Calculations with PBE in GPAW are used to find the strain along a shortest lattice vector under uniaxial stress that brings the electron affinity of GeSe (single layer) to 3.43 eV, within 0.01 eV. Calculations can be done at 0, +0.75, +1.5 and +2.25 % and at no other setting.

Starting at +2.25 %, the result is 3.52 eV. A value that is too high at the outermost setting leaves a single direction open. The search therefore continues with +1.5 % and obtains 3.48 eV.

A straight line through the two latest results crosses the target near +0.56 %. The closest available setting is +0.75 %, and it yields 3.43 eV. This is within the tolerance, and the search ends.